What we set out to find was the strain along [001] under uniaxial stress that brought the maximum zone-centre phonon frequency without LO shift of ThOs2Si2 (I4/mmm) to 392.39 cm⁻¹ within 0.60 cm⁻¹, using r2SCAN calculations in the unnamed code. Only the settings -1.5, 0, +1.5 and +3 % are admissible for the calculations.

To begin with we ran at 0 %, and the result was 397.74 cm⁻¹. That was too high, and from one run we could not tell which way to move, so we ran a second one at +3 %. It gave 392.49 cm⁻¹. This was close enough to 392.39 cm⁻¹, so no further runs were needed.